# Screening crystals with the half-Heusler structure for a given maximum zone-centre phonon frequency without LO shift

This search runs through 11 crystals with the half-Heusler structure one at a time, calculating the maximum zone-centre phonon frequency without LO shift with r2SCAN in VASP 6.6.1, until one gives 136.74 cm⁻¹ within 4.00 cm⁻¹.

Previous calculations provide the following volume per atom for the candidates.

```
candidate  volume per atom (Å³)
MnPtSi                   16.491
PdMoSi                   17.146
PtMoSi                   17.057
HfPtSi                   18.568
MgAgSb                   22.960
ZrCoBi                   19.719
ThPdSn                   25.990
HfNiSi                   15.781
HfAlAu                   20.225
HfPdSi                   18.276
NbRhGe                   17.473
```

Among crystals with the half-Heusler structure, a larger volume per atom has mostly gone with a lower maximum zone-centre phonon frequency without LO shift in earlier results. The search uses this as a guide.

Run 1: PdMoSi, with a maximum zone-centre phonon frequency without LO shift of 243.41 cm⁻¹. Since the value is above the target, the search moves to a larger volume per atom. MgAgSb, at 22.960 Å³, yields 170.54 cm⁻¹. Linear estimate from the last two results: a volume per atom of about 25.657 Å³. The closest remaining candidate is ThPdSn, at 25.990 Å³. Result: 137.70 cm⁻¹. The crystal meets the criterion, so no further candidate is needed. Total: three runs.